## Searching crystals of the CsCl type for a chosen minimum direct gap

Which of 9 crystals of the CsCl type has a minimum direct gap of 5.30 eV, within 0.10 eV? To answer this, we calculate the minimum direct gap with PBE in FLEUR, one candidate at a time. The crystal structures were relaxed beforehand with PBEsol, a different method from the one used for these values.

We start from the mean atomic mass, which is known for all candidates. It is listed here:

<table>
<tr><th>candidate</th><th>mean atomic mass (u)</th></tr>
<tr><td>TlCl</td><td>119.91</td></tr>
<tr><td>CsBr</td><td>106.41</td></tr>
<tr><td>TlI</td><td>165.64</td></tr>
<tr><td>RbCl</td><td>60.46</td></tr>
<tr><td>AgCl</td><td>71.66</td></tr>
<tr><td>TlBr</td><td>142.14</td></tr>
<tr><td>KBr</td><td>59.50</td></tr>
<tr><td>RbBr</td><td>82.69</td></tr>
<tr><td>CsCl</td><td>84.18</td></tr>
</table>

Earlier results for crystals of the CsCl type show that those with a higher mean atomic mass mostly have a smaller minimum direct gap, and this guides the choice of candidates.

We begin with CsBr. Its minimum direct gap comes out as 4.63 eV.

That is too low, so the next candidate should have a lower mean atomic mass: CsCl, at 84.18 u. It gives 5.36 eV.

With this result the search ends: this crystal is the one that was looked for.